We look for a crystal with an effective hole mass of 0.426 mₑ, give or take 0.030 mₑ, among 12 crystals that contain indium. The effective hole mass is computed for one candidate after another, with TASK in GPAW 26.7.0. We took structures that had already been relaxed with r2SCAN.

We already have the minimum direct gap for all candidates from earlier calculations. Here they are:

```
candidate   structure  minimum direct gap (eV)
In4SbP3         P-43m                    0.944
InCl        rock salt                    2.780
Mg2InAgS4       I-42m                    3.193
In2BN3         P6_3mc                    1.067
YGaIn2N4           Pm                    1.612
InP          wurtzite                    1.846
YSc2InN4         P4mm                    1.252
AlIn2As2P        Imm2                    1.770
Al2GaInSb4      P-4m2                    1.334
InAsS4            I-4                    3.112
InCu2BTe4         I-4                    1.391
InN          wurtzite                    0.472
```

For crystals that contain indium, earlier calculations suggest that the minimum direct gap and the effective hole mass tend to rise together: a larger minimum direct gap mostly means a larger effective hole mass. That guides which candidate to try.

1. We start with Al2GaInSb4, which gives an effective hole mass of 0.166 mₑ.
2. Below the target. InP has a larger minimum direct gap, 1.846 eV, and gives 0.277 mₑ.
3. Drawing a straight line through the last two points, the target should sit at a minimum direct gap near 2.533 eV. The closest remaining candidate is InCl at 2.780 eV, which gives 0.407 mₑ.

This crystal meets the requirement, which finishes the search after three runs.